### Search over share of Te replaced by Se for the density of Te (Pm-3m)

Goal: find the share of Te replaced by Se at which the density of Te (Pm-3m) reaches 6.79 g/cm³, within 0.04 g/cm³. Calculated with PET-OMAD-S in UPET. Settings are limited to 0, 25, 50, 75 and 100 %. Other values cannot be run.

Initial setting 100 %. Got 6.07 g/cm³.

Too low at the first run, which sat at the edge of the settings. So we can only go one way. The next run uses 75 %. Result: 6.34 g/cm³.

By a straight line through the last two points, the target lies at about 33 %. The run at 25 %, the closest setting available, gives 6.68 g/cm³.

A line through the last two points hits the target near 9 %. Closest option is 0 %. Got 6.81 g/cm³.

That is within the tolerance. We stop here.